Which of 11 crystals that contain carbon reaches a minimum direct gap of 6.892 eV? A deviation of up to 0.200 eV is accepted. The candidates are calculated one after the other, using PBE0 in VASP. The calculations used structures relaxed earlier with r2SCAN. Known mean atomic masses of the candidates:

```
candidate    structure  mean atomic mass (u)
TiSiC2            P3m1                    25
NaCNO              R3m                    16
TiSiC2             R3m                    25
SiC                R3m                    20
HfSiC2             R3m                    58
NaPCO              R3m                    20
YScC3N6             Cm                    23
ZrC        zinc blende                    52
ZrSiC2             R3m                    36
Sc2H2C           I-4m2                    21
CdCO3             R-3c                    34
```

Among crystals that contain carbon, a higher mean atomic mass mostly goes with a smaller minimum direct gap. Earlier results show this. The search uses it as a guide. First, ZrSiC2 is tried. Its minimum direct gap is 2.431 eV. Since the value is too low, NaCNO follows. Its mean atomic mass of 16 u is lower. The calculation gives 6.921 eV. This crystal is the one sought. The search ends after two runs.